The aim is the strain along [001] under uniaxial stress at which Bi2SeO2 (I4/mmm) has a volume per atom of 17.946 Å³ (tolerance 0.030 Å³). Runs were done with PET-OMAD-S in UPET. There are no runs outside -4.5, -3, -1.5 and 0 %, so intermediate settings cannot be checked.

At 0 % the result is 18.183 Å³. The value so far is too high. Since stretching a crystal usually gives it more volume, the next setting to try is -3 %, which gives 17.790 Å³.

A straight line through the last two runs hits the target at about -1.8 %. The nearest available setting is -1.5 %, which gives 17.932 Å³. This meets the target within the tolerance. Total: three runs.